Choice of share of Si replaced by Sn for a target Poisson's ratio in SiGe (zinc blende)

This entry determines, by PBE calculations in the unnamed code, the share of Si replaced by Sn at which SiGe (zinc blende) attains a Poisson's ratio of 0.2407 within 0.0020. Calculations can be done at 0, 25, 50, 75 and 100 % and at no other settings.

Beginning with 50 %, I get 0.2203. The value is below the target. A single run does not tell me the direction, so I try 0 % next and get 0.1974.

From the last two runs, a straight line points to about 95 %. At 100 %, the nearest available setting, the result is 0.2397. This meets the target of 0.2407 within the tolerance, so no further run is needed.